**Finding a crystal with a wanted minimum direct gap among crystals of three elements**

In this example, the question is which of 16 crystals of three elements has a minimum direct gap of 0.850 eV, within 0.200 eV. We calculate the minimum direct gap for one candidate at a time, using PBE in CP2K 2026.2. These calculations start from structures that had already been relaxed with PBEsol.

To guide the choice, the table below gives the known mean atomic mass for every candidate.

```
candidate,mean atomic mass (u)
NaLi4F5 (I4/mmm),14.6
GaIn2N3 (P-3m1),56.9
Si4Ge5Sn (I-4m2),59.4
NbAlO4 (C2/c),30.6
Zr7Pb2O16 (R-3),52.4
In5CuSe8 (P-42m),90.7
LaSc3O6 (P3m1),37.0
Ge2CO6 (C2),28.1
Na3AgO3 (P4_2/mnm),32.1
Mg4SiGe (R-3m),33.0
Y3AlO6 (R3),39.0
HfSnN2 (Ima2),81.3
AlIn3N4 (Pm),53.4
BaTa2O6 (Pbam),66.1
Si3GeO8 (Cmmm),23.7
Rb2Pd3Se4 (Fddd),89.6
```

Earlier results for crystals of three elements show that those with a higher mean atomic mass mostly have a smaller minimum direct gap. We can use this to guide the choice.

To start, we calculate NaLi4F5 and obtain 7.966 eV.

The value lies above the target. A crystal with a higher mean atomic mass is therefore next: Rb2Pd3Se4, whose mean atomic mass is 89.6 u. It gives 0.981 eV.

This is the crystal we were looking for, so the search is finished.